For Hf3Ti4N7 (R-3m), we look for the pressure that gives a mean nearest-neighbour distance of 2.1459 Å within 0.0020 Å. The mean nearest-neighbour distance is calculated with PBE, using VASP 6.6.1. Runs can be done at 0, 4, 8 and 16 GPa, and at no other setting.

The first setting tried is 0 GPa, which gives 2.1835 Å. At this point the result is too high. It is known that pressure usually brings the atoms closer together. Applying this, the next setting is 8 GPa, and the run gives 2.1633 Å.

A linear estimate from the last two runs puts the target near 14.9 GPa. We use the closest available setting, 16 GPa. It gives 2.1453 Å. No further runs are needed, because this value is within the tolerance. In total, the search took three runs.